Searching crystals that contain indium for a wanted minimum direct gap

Which of 13 crystals that contain indium has a minimum direct gap of 2.116 eV, within 0.100 eV? To find out, we calculate the minimum direct gap with r2SCAN in VASP 6.6.1, one candidate at a time. The structures themselves come from an earlier relaxation with PBE, not from the method used for the properties.

For each candidate we already know the mean atomic mass, as the following table shows.

| candidate | structure | mean atomic mass (u) |
|---|---|---|
| Sc2InN3 | Immm | 41.1 |
| LuInSi2O7 | C2 | 41.6 |
| Cs2RbInF6 | Fm-3m | 58.0 |
| AlIn3As4 | P-43m | 83.9 |
| Ga3In4BN8 | Pm | 49.5 |
| ScAl2InN4 | P3m1 | 33.7 |
| Ga2In3AsP4 | R3m | 68.3 |
| In8Te6SeS | Cmm2 | 112.2 |
| ScGa2InN4 | R3m | 44.4 |
| Sr2TaInO6 | P4/mmm | 56.7 |
| AlInP2 | R3m | 50.9 |
| ScInO3 | R32 | 41.6 |
| GaIn2AsP2 | P3m1 | 72.7 |

To choose among the candidates, we relied on a trend seen in earlier results for crystals that contain indium: a higher mean atomic mass mostly goes with a smaller minimum direct gap.

We begin the search with AlInP2 and obtain a minimum direct gap of 1.948 eV. Since we are below the target, we look for a lower mean atomic mass. For ScGa2InN4 it is 44.4 u, and the result is 2.054 eV. This crystal is therefore the one we set out to find, with 2.116 eV as the target, and no further candidates needed checking.